This search asks at which biaxial strain in the (0001) plane the density of TaNb4C5 (R-3m) reaches 8.55 g/cm³, within 0.03 g/cm³. PBE calculations in VASP 6.6.1 answer it. For this question, the data set offers runs at 0, +1.5, +3 and +4.5 % and nowhere else.

A first run at +3 % returns 8.70 g/cm³.

The value so far is too high. Since stretching a crystal usually lowers its density, the search moves to +4.5 %, which gives 8.54 g/cm³. The result is close enough to the target, and no further run is needed.